At what number of layers does the minimum direct gap of PbO (Pbcm) reach 2.903 eV, within 0.020 eV? We answer this with r2SCAN+rVV10 calculations in the unnamed code. The calculations can be done at 1, 2, 3 and 4 layers. No other settings are available.

We start at 4 layers. The result is 2.830 eV. The first run sat at one end of the settings, and the value was too low. There is nowhere to go but the other way. So the next run uses 3 layers, which gives 2.916 eV. That is within the tolerance, so the search stops here.